At which biaxial strain in the (100) plane does the density of states near the Fermi level of TiVO4 (Cmmm) reach 0.49 states/eV per atom, to within 0.01 states/eV per atom? Calculations with PBEsol in Quantum ESPRESSO answer the question. The available runs cover -2.4, -1.2, 0, +1.2 and +2.4 % and nothing in between.

A first run at 0 % returns 0.46 states/eV per atom.

That is too low, and a single run does not show which way to go, so a second run follows at +2.4 %. It gives 0.52 states/eV per atom.

A linear estimate from the last two results points to about +1.2 %. We run the nearest available setting, +1.2 %, and get 0.49 states/eV per atom.

With the target reached within the tolerance, no further runs are needed. In total the search took three runs.

For reference, the runs appear below in the sequence in which they were made.

| strain (%) | DOS within 0.2 eV of the Fermi level (states/eV per atom) |
|---|---|
| 0 | 0.46 |
| 2.4 | 0.52 |
| 1.2 | 0.49 |